**Search over biaxial strain in the (0001) plane for a target volume per atom of VWSe2S2 (P-6m2)**

The aim was to find the biaxial strain in the (0001) plane at which the volume per atom of VWSe2S2 (P-6m2) reached 18.003 Å³, within 0.040 Å³. Each run was a PBE+D3(BJ) calculation in GPAW. The calculations could be set up only at the following settings: -3, -2, -1 and 0 %.

At 0 %, the first result was 18.261 Å³.

The last value was too high. The next setting, −1 %, was taken from the side indicated by the fact that stretching a crystal usually gives it more volume, and the run gave 17.981 Å³. The result matched the target of 18.003 Å³ within the tolerance, and no further runs were made.